This page records a search for the strain along [100] under uniaxial stress that gives K2PO3F (Pnma) a minimum direct gap of 5.328 eV, within 0.008 eV. All runs were made with r2SCAN in VASP 6.6.1. Runs may be carried out at -1.2, 0, +1.2 and +2.4 %, and at no other settings.

A first run at 0 % gives 5.355 eV. The value is too high. Since the direction is not yet known, +1.2 % is tried next, and 5.314 eV is obtained. Since no setting lies between 0 % and +1.2 %, and neither of their results is within the tolerance of the target, the search stops here. The target of 5.328 eV is bracketed by the two results. The closest result is 5.314 eV, at +1.2 %, and a straight-line estimate gives about +0.8 % for 5.328 eV.